The goal is a crystal with a substitution energy of 3.7 eV, within 0.1 eV, from a pool of 8 lead-doped crystals. Calculations with PBEsol, run in VASP 6.6.1, check the candidates one by one.

Earlier calculations give the change in volume per atom of each candidate, as listed below.

| candidate | crystal structure | defect | change in volume (%) |
|---|---|---|---|
| GaInSbAs | P3m1 | Pb-doped, cell of 36 atoms | 2.0 |
| MgAl3 | Cmmm | Pb-doped, cell of 32 atoms | 2.6 |
| NaBr | rock salt | Pb-doped, cell of 32 atoms | 3.4 |
| CdAuSn2 | P-3m1 | Pb-doped, cell of 36 atoms | 1.6 |
| Cr2AlC | P6_3/mmc | Pb-doped, cell of 32 atoms | 2.4 |
| RbAgO | I4/mmm | Pb-doped, cell of 36 atoms | 1.6 |
| InAgSe2 | R-3m | Pb-doped, cell of 28 atoms | 1.2 |
| GaAlAs2 | P3m1 | Pb-doped, cell of 36 atoms | 2.2 |

Earlier results for lead-doped crystals show that those with a larger change in volume per atom mostly have a higher substitution energy. This guides the choice of the next candidate. The search starts with Pb-doped Cr2AlC, whose substitution energy turns out to be 2.3 eV. The result is too low. Aiming higher, we pick a candidate with a larger change in volume per atom, namely Pb-doped NaBr with 3.4 %, and obtain 3.8 eV. This is the crystal the search was looking for, found after two runs.